The question is which pressure gives W2Te3Se (P3m1) a lattice parameter c of 13.0336 Å, within 0.0200 Å. It was answered by calculations with PBE+D3(BJ) in the unnamed code. Calculations are available only at the following settings: 0, 1.5, 3 and 4.5 GPa.

The search begins at 3 GPa, which gives 13.1548 Å. The value so far is too high. Since pressure usually shortens the lattice parameters, the next setting to try is 4.5 GPa, which gives 13.0425 Å. The search is finished: the result lies within the tolerance, reached in two runs.